For Ta4V6SiGe (P-3m1), the task is to locate the biaxial strain in the (0001) plane that gives a density of 10.61 g/cm³, with a tolerance of 0.02 g/cm³. The runs are done with PET-OMAD-S in UPET. Runs exist for -1, 0, +1 and +2 % and for no other settings, so the question has to be answered on this grid.

At 0 %, the starting point, the result is 10.84 g/cm³.
As stretching a crystal usually lowers its density, and the present value is too high, the search moves towards +1 %. With this setting we obtain 10.72 g/cm³.
A straight line through the last two runs reaches the target at about +1.9 %. The nearest setting available is +2 %, which gives 10.60 g/cm³.
Since this lies within the tolerance, no further runs are needed. In total the search took three runs.

The following table summarises the runs made, keeping the order in which they were done.

```
strain (%),density (g/cm³)
0,10.84
1,10.72
2,10.60
```